Tuning the band gap of GaN (wurtzite) by shear strain between [0001] and [1-100]

For GaN (wurtzite), we look for the shear strain between [0001] and [1-100] that gives a band gap of 1.781 eV, accepting a deviation of 0.006 eV. The runs are done with VASP at the PBEsol level. In this protocol, the allowed settings are fixed to 0, +1.5, +3 and +4.5 %. Intermediate settings cannot be run.

We begin with 0 %, which yields 1.901 eV. The first run used a setting at one end of the available range, and its result came out too high. Only settings on one side are left to try, so the next run uses +1.5 %. It gives 1.873 eV. The last step went the right way but not far enough. We go further, to +3 %, and obtain 1.828 eV. From a linear estimate through the two most recent runs, the target should lie at about +4.6 %. The next run is at +4.5 %, the nearest available setting, and gives 1.778 eV. Since this value is within the tolerance, we stop here, after four runs.